## A survey of films that contain carbon for a prescribed ionisation energy

The search covers 11 films that contain carbon, of which one with an ionisation energy of 4.29 eV, to within 0.09 eV, is required. Each candidate is calculated individually with PBE0@PBE in GPAW 26.7.0. The geometries were not optimised in this step, having previously been relaxed with r2SCAN.

The candidates, together with their band gaps from earlier calculations, are listed below.

| candidate | crystal structure | film | band gap (eV) |
|---|---|---|---|
| SnC(110) | zinc blende | 3.6 Å, H-capped | 4.568 |
| Li2CN2(100) | I4/mmm | 5.5 Å | 5.047 |
| Cs2PtC2(11-20) | P-3m1 | 8.6 Å | 2.072 |
| CsCSN(100) | Pnma | 11.9 Å | 5.871 |
| BaMgC2O6(11-20) | R-3m | 5.0 Å | 6.522 |
| SiC(110) | zinc blende | 9.2 Å, H-capped | 3.619 |
| ZrSiC2(11-20) | R3m | 9.9 Å | 2.149 |
| CaCd2C3N6(010) | C2/m | 16.0 Å | 4.421 |
| CaC2(010) | C2/c | 6.1 Å | 4.091 |
| HfSiC2(11-20) | R3m | 6.6 Å | 2.268 |
| CaCN2(11-20) | R-3m | 7.4 Å | 4.725 |

The choice is guided by a trend in earlier results for films that contain carbon: those with a larger band gap mostly show a higher ionisation energy.

1. BaMgC2O6(11-20) is calculated first and gives 8.25 eV.
2. The result lies above the target. A candidate with a smaller band gap is therefore selected, namely Cs2PtC2(11-20), at 2.072 eV, and its calculation yields 3.21 eV.
3. The result lies below the target. A candidate with a larger band gap is therefore selected, namely SiC(110), at 3.619 eV, and its calculation yields 6.04 eV.
4. On a linear estimate, the target should be met at a band gap near 2.662 eV. HfSiC2(11-20), with a band gap of 2.268 eV, is the nearest of the remaining crystals and gives 4.54 eV.
5. To lower the result, the search moves to a smaller band gap, selecting ZrSiC2(11-20) (2.149 eV). The value obtained is 4.34 eV.

This crystal is therefore the one sought, and the search ends.